This search concerned the share of Ge replaced by Si needed for Ge (diamond) to reach a lattice parameter a of 5.5698 Å, within 0.0100 Å. The lattice parameter a was calculated with Tersoff, using LAMMPS. The calculations were restricted to the settings 0, 37.5, 50, 75 and 100 %, and no other values were accessible.

The first run, at 0 %, gave 5.6568 Å.

Since the first run was at the limit of the range and gave too high a value, every remaining candidate lay on one side of it. The following run used 50 % and returned 5.5416 Å.

A linear estimate from the last two runs put the target at about 38 %, so the next run was made at the nearest available setting, 37.5 %. It gave 5.5699 Å.

That value was close enough to 5.5698 Å, and no further runs were made. In total the search took three runs.